This search asks at which biaxial strain in the (001) plane the density of Zr2NiPtSi4 (Pm) reaches 7.59 g/cm³, within 0.01 g/cm³. PET-OMat-S calculations in UPET 0.3.1 answer it. For this question, the data set offers runs at -2, -1, 0, +1 and +2 % and nowhere else.

The first run, at +2 %, gives 7.31 g/cm³. So far the result is too low. Because stretching a crystal usually lowers its density, the next run uses 0 % and obtains 7.46 g/cm³. A linear estimate from the last two runs puts the target near -1.7 %. We run at -2 %, the closest setting available, and obtain 7.59 g/cm³. That matches the target of 7.59 g/cm³ within the tolerance, and the search ends after three runs.